**Searching point defects in crystals that contain sulfur for a given maximum gap near the Fermi level**

The task is to pick from 8 point defects in crystals that contain sulfur the one whose maximum gap near the Fermi level comes within 0.070 eV of 0.496 eV. Calculations with rSCAN in GPAW are run for one candidate at a time.

We start from what earlier calculations have already established, namely the change in volume per atom of each candidate, given in the table that follows.

```
candidate,crystal structure,defect,change in volume (%)
ZnS,zinc blende,25% N,-12.22
Li3NbS4,P-43m,16.7% Ga,5.98
TaCu3S4,P-43m,25% Cl,3.51
TiSn3S8,R-3m,12.5% I,7.64
LiGaS2,R3m,12.5% Br,7.43
CdS,rock salt,12.5% Lu,1.62
Zn2SeS,R3m,25% Bi,4.32
Mg2Zn3CdS6,P3m1,16.7% P,0.29
```

Earlier results for point defects in crystals that contain sulfur show that change in volume per atom and maximum gap near the Fermi level mostly move in opposite directions, so that a larger change in volume per atom tends to go with a smaller value of maximum gap near the Fermi level. We use this to guide the choice among the candidates.

We start with Mg2Zn3CdS6 with 16.7% P, for which the calculation gives 1.494 eV.

The value lies above the target, so the next candidate should have a larger change in volume per atom. We take TiSn3S8 with 12.5% I, with 7.64 %, and obtain 0.470 eV.

This crystal is therefore the one we were looking for.